### Locating the biaxial strain in the (110) plane that gives SrVSb2 (I4/mmm) a chosen volume per atom

This brief seeks the biaxial strain in the (110) plane that brings the volume per atom of SrVSb2 (I4/mmm) to 26.126 Å³ within 0.030 Å³, using PBEsol in the unnamed plane-wave code. No settings other than -0.5, 0, +0.5 and +1 % are available for calculation.

Starting at 0 % gives 25.980 Å³.

Current value: too low. As stretching a crystal usually gives it more volume, the search turns to +0.5 %, which returns 26.127 Å³.

That meets the target of 26.126 Å³ within the tolerance, and the search stops after two runs.